The aim is to find the pressure at which the mean nearest-neighbour distance of ZrSiO4 (R-3m) reaches 1.7289 Å, within 0.0010 Å. Calculations with PBE in VASP are used to answer this. Calculations are available only at the settings 0, 2, 4 and 6 GPa.

The search begins at 0 GPa, where the result is 1.7556 Å. It is established that pressure usually brings the atoms closer together. Since the value so far is too high, the search moved to 4 GPa, where the calculation gave 1.7375 Å. A linear estimate from the last two results places the target near 5.9 GPa. The closest setting that can be used is 6 GPa, and it yields 1.7295 Å. This is close enough to the target of 1.7289 Å, and the search stops.